To find the pressure at which the shortest interatomic distance of Ti3AlN (Pm-3m) comes to 2.008 Å, give or take 0.002 Å, I did a series of PBEsol runs in the unnamed plane-wave code. The only settings available for runs are -2, -1, 0, 0.3, 0.7, 1.5, 3, 5 and 10 GPa.

I started at 0 GPa, which gives 2.043 Å. The result so far is too high. Since pressure usually brings the atoms closer together, I moved to 3 GPa, which gives 2.032 Å. The linear estimate from the last two points is about 9.55 GPa. I ran the closest available setting, 10 GPa, and got 2.008 Å. That is close enough to 2.008 Å, so I ended the search here.